Our task is to find the pressure for which the mean nearest-neighbour distance of TiSi2O6 (C222) comes to 1.6567 Å, allowing a deviation of 0.0020 Å. The calculations are done with PBE in GPAW. Runs were not possible at arbitrary settings. We could use 0, 3, 6 and 12 GPa and no others.

At 3 GPa, the starting point, the calculation yields 1.6483 Å. The result so far is too low. Since pressure usually brings the atoms closer together, the next setting should lie on the side that corrects this, so we ran 0 GPa, which gave 1.6580 Å.

This result meets the target within the tolerance, so we stopped the search at this point. Interpolated between the runs we have, a value of exactly 1.6567 Å lies at about 0.40 GPa.